Question: which of 8 crystals that contain copper reaches a Fermi velocity of 2.997 ×10⁵ m/s, within 0.200 ×10⁵ m/s? I compute candidates one by one using PBE+U in GPAW. All calculations start from structures relaxed with PBE. The table shows the mean atomic mass, which is known for all candidates.

| candidate | mean atomic mass (u) |
|---|---|
| ZnCuO2 (P-6m2) | 40.2 |
| CuO (P4_2/mmc) | 39.8 |
| CuScO2 (P4/mmm) | 35.1 |
| MgCuO2 (R-3m) | 30.0 |
| MgCuO2 (P-6m2) | 30.0 |
| CaCuSO (Pmmm) | 37.9 |
| InCuO2 (P4mm) | 52.6 |
| AlCuO2 (P3m1) | 30.6 |

Guide for the choice: in earlier results for crystals that contain copper, crystals with a higher mean atomic mass have mostly had a higher Fermi velocity.

My first run is for InCuO2. The Fermi velocity is 5.231 ×10⁵ m/s.

That is too high, so I turn to a crystal with a lower mean atomic mass: ZnCuO2, at 40.2 u. It gives 2.973 ×10⁵ m/s.

That puts it within the tolerance of the target, so this is the crystal sought, found after two runs.